## Finding a crystal with a chosen surface energy among films that contain magnesium

Among 11 films that contain magnesium, I want one whose surface energy is 1.42 J/m², within 0.04 J/m². I run SevenNet-l3i5+D3(BJ) in SevenNet 0.13.0, one candidate after another.

I start from the mean nearest-neighbour distances calculated earlier for each candidate.

```
candidate        crystal structure    film  mean nearest-neighbour distance (Å)
Na2MgPb(10-10)            P6_3/mmc  17.8 Å                               3.0737
Mg2ZnHgSe4(010)                 Cm   6.3 Å                               2.4963
MgTe(110)              zinc blende  16.1 Å                               2.7460
MgZnO2(11-20)                 P3m1   9.8 Å                               1.9440
Mg5TeSe3S(100)                Imm2   8.6 Å                               2.5103
MgSiAs2(110)                 I-42d  10.5 Å                               2.3961
MgZn2O3(010)                  Imm2   9.8 Å                               1.9391
Mg4TeSe3(010)                   Cm   4.3 Å                               2.5273
MgTi2O5(001)                  Cmcm   4.9 Å                               1.8212
MgZn3O4(010)                    Cm   4.9 Å                               1.9209
MgZnF4(100)                   Cmmm  13.4 Å                               1.9890
```

Among films that contain magnesium, a larger mean nearest-neighbour distance has mostly gone with a lower surface energy in earlier results. This guides my choice.

I start with MgZnF4(100). Its surface energy comes out at 0.65 J/m².

That is below the target. Next is MgTi2O5(001), with a smaller mean nearest-neighbour distance of 1.8212 Å. Result: 1.44 J/m².

This crystal meets the target. Done after two runs.